### Tuning the band gap of BaAlSiH (P3m1) by biaxial strain in the (0001) plane

This study addressed the biaxial strain in the (0001) plane required for a band gap of 0.70 eV in BaAlSiH (P3m1), within 0.01 eV. The band gap was calculated with PBEsol using the unnamed plane-wave code. Only the settings -2.4, -1.6, -0.8 and 0 % were available for the calculations.

The first run, at 0 %, gave 0.62 eV. With the first result too low at an end of the available range, all remaining candidates lay on a single side. −1.6 % was tried next and gave 0.70 eV. The target of 0.70 eV was thus met within the tolerance, and no further runs were made.